Control of electron affinity in InN (wurtzite) by thickness of a film with (10-10) faces

The aim is to find the thickness of a film with (10-10) faces at which InN (wurtzite) has an electron affinity of 4.945 eV, within 0.020 eV. The electron affinity is calculated with r2SCAN in the unnamed code. Calculations are available only at 6.1, 9.2, 12.3 and 15.3 Å.

At 12.3 Å, the first run yields 4.865 eV.

Being below the target, this result alone does not show which way to move. A run at 6.1 Å gives 4.487 eV.

The value moved away from the target. A run on the other side, at 15.3 Å, gives 4.938 eV.

The result lies within the tolerance, so the search stops here.